At what shear strain between [1-100] and [0001] does Al2GaN3 (P6_3mc) have a minimum direct gap of 2.97 eV, to within 0.01 eV? I find out with calculations in VASP 6.6.1, using PBE+D4. The structures used here had been relaxed beforehand with PBE, not with the method of the calculations themselves. I can only run calculations at the following settings: 0, +1.8, +3.6 and +5.4 %.

A first calculation at 0 % yields 3.02 eV.

The first run used a setting at one end of the available range, and its result was too high. Only the settings on one side of it are left, so I run +1.8 % next. It gives 3.00 eV.

The direction was right but the step too short. At +3.6 %, further on, the result is 2.96 eV.

With this value inside the tolerance, the search is complete after three runs.